In this exercise we ask at which pressure the lattice parameter b of ZrSi2O6 (C222) reaches 10.0877 Å, within 0.0200 Å. We answer the question with rigid-ion Morse calculations in LAMMPS. For this task, the runs have been set up at 0, 2, 4 and 8 GPa and at no other settings.

Our first run is at 0 GPa, and it comes out at 10.2007 Å. Our current result is too high, and we know that pressure usually shortens the lattice parameters. This tells us which side of the range to search, and the next run, with 2 GPa, gives 10.1290 Å.

A straight line through the last two runs reaches the target at about 3.2 GPa. The nearest available setting is 4 GPa, and it gives 10.0524 Å. At this point the search stops without success: the settings 2 GPa and 4 GPa are adjacent, their results bracket the target of 10.0877 Å, and both lie outside the tolerance. The nearest result belongs to 4 GPa and is 10.0524 Å. A straight line through the two points crosses the target near 3.1 GPa.